Target: a density of 6.351 g/cm³ for ZnSnO2 (P4mm), within 0.050 g/cm³, set by pressure. Runs use vdW-DF-cx in SIESTA. Runs can be performed at 0, 1.5, 3 and 6 GPa and at no other setting.

A first run at 0 GPa yields 5.465 g/cm³.

With the value too low and given that pressure raises the density, the next run uses 1.5 GPa. It gives 5.807 g/cm³.

A linear estimate from the last two runs puts the target near 3.9 GPa. The closest setting available is 3 GPa, which gives 6.012 g/cm³.

By a straight line through the last two results, the target lies at about 5.5 GPa. Run at the nearest setting, 6 GPa: 6.378 g/cm³.

The target 6.351 g/cm³ is met within the tolerance, which ends the search after four runs.